# Screening crystals of space group Pm for a target Debye temperature

Goal: find one of 11 crystals of space group Pm with a Debye temperature of 400 K, within 7 K. Candidates are calculated one by one with SevenNet-l3i5 in SevenNet 0.13.0. The table lists the volume per atom of each candidate from earlier calculations.

```
candidate     volume per atom (Å³)
Ga4In2SbAs4P                26.060
Si5GeSn2                    24.218
ZrHf2SnO8                   12.041
CoNi2AuSi4                  13.344
Ni3IrSi3Ge                  13.171
Ge3SnTe2Se2                 27.472
MgZnCdCuO4                  13.316
AlGaSb2N4                   14.992
TiV3CoPd3Si4                13.867
TiV3Pd4Si4                  14.341
PdPtSiGe                    16.081
```

Earlier results for crystals of space group Pm show that those with a larger volume per atom mostly have a lower Debye temperature. This guides the choice.

Candidate 1 is Si5GeSn2, with a result of 327 K. This falls short. The next candidate, PdPtSiGe, has a smaller volume per atom of 16.081 Å³. Its result is 222 K. PdPtSiGe goes the wrong way. The volume per atom alone does not decide the result. We continue. The next candidate is ZrHf2SnO8, selected for its smaller volume per atom of 12.041 Å³, since the previous value was too low. Its result is 396 K. The search is complete. This is the crystal it was looking for.